## Selecting from crystals of space group Pmm2 by density of states near the Fermi level

The question is which of 10 crystals of space group Pmm2 reaches a density of states near the Fermi level of 0.313 states/eV per atom, with a tolerance of 0.010 states/eV per atom. PBEsol calculations in VASP test one candidate at a time. From earlier calculations, the mean nearest-neighbour distance of every candidate is already known.

```
candidate	mean nearest-neighbour distance (Å)
Sc2TiNbAg4	2.85
Zr2HfTiN4	2.20
Zn3Ga2Pt3	2.64
TaFePb2O6	2.07
NbV2WSi4	2.55
Cu3SbP	2.37
ZrTaSiGe	2.65
TaVN2	2.12
In2Ni3Ag3Sb2	2.59
Ta2WMoN4	2.19
```

Within crystals of space group Pmm2, mean nearest-neighbour distance and density of states near the Fermi level mostly rise together in earlier results, with a larger mean nearest-neighbour distance giving a higher density of states near the Fermi level. This guides which candidate comes next.

The search starts with Sc2TiNbAg4, which gives 1.072 states/eV per atom. Too high, so the search moves to a smaller mean nearest-neighbour distance. TaFePb2O6, at 2.07 Å, gives 0.307 states/eV per atom. It is therefore the crystal that was sought, and no further candidates need checking.